Which of 10 crystals that contain tantalum has a formation energy of -2.76 eV/atom, within 0.10 eV/atom? Candidates are calculated one at a time with PBEsol using VASP. Earlier calculations give the volume per atom for every candidate. They are listed here.

\begin{tabular}{lr}
\hline
candidate & volume per atom (Å³) \\
\hline
TaMo2CN2 (P3m1) & 10.29 \\
Ta2CoCu (Amm2) & 14.28 \\
BaTa3O6 (R3m) & 12.21 \\
ZrTi6TaSi8 (Pmm2) & 14.73 \\
Ta3NbN4 (Imm2) & 10.45 \\
TaNbBiAs (Cm) & 19.66 \\
TaNbB2O8 (Pmma) & 8.84 \\
Lu2TaNbO8 (C2) & 11.74 \\
Ta2VC3 (I4/mmm) & 10.39 \\
HfTa2NbN4 (P2/m) & 10.69 \\
\hline
\end{tabular}

For crystals that contain tantalum, earlier data link volume per atom and formation energy. A larger volume per atom mostly comes with a higher formation energy. The search follows this link.

The first crystal tried is ZrTi6TaSi8, with a formation energy of -0.57 eV/atom. The value exceeds the target. The search moves to a smaller volume per atom. TaNbB2O8 has 8.84 Å³ and gives -2.77 eV/atom. This crystal is the one that was searched for.